This search varies the biaxial strain in the (001) plane for SrTi2PbO6 (Fm-3m). The target density is 6.43 g/cm³, within 0.01 g/cm³. Each run is a calculation with MACE-MPA-0 in MACE. The available settings are -1, 0, +1 and +2 %. No other setting can be run.

Start at 0 %. The run gives 6.50 g/cm³.

Result so far: too high. From physics, stretching a crystal usually lowers its density. The search therefore continues with +2 %, which gives 6.34 g/cm³.

A linear estimate from the last two runs gives about +0.9 %. The run is made at +1 %, the nearest setting. Result: 6.42 g/cm³.

The result is close enough to the target. No further run is needed.